Target: a minimum direct gap of 0.425 eV for Ga2TeSe (P-3m1), within 0.010 eV. The setting varied is strain along [1-100] under uniaxial stress, and each run is carried out with PBE+D3(BJ) in VASP 6.6.1. The workflow supports runs at the following settings only: -1.5, -0.75, 0, +0.75 and +1.5 %.

We start at 0 %, which gives 0.380 eV. This is too low, and one run does not show which way to go, so a second run is made at +0.75 %. It gives 0.331 eV.

Drawing a straight line through the two most recent points suggests about -0.69 %. The closest setting that can be used is -0.75 %, yielding 0.429 eV. This lies within the tolerance, so the search ends.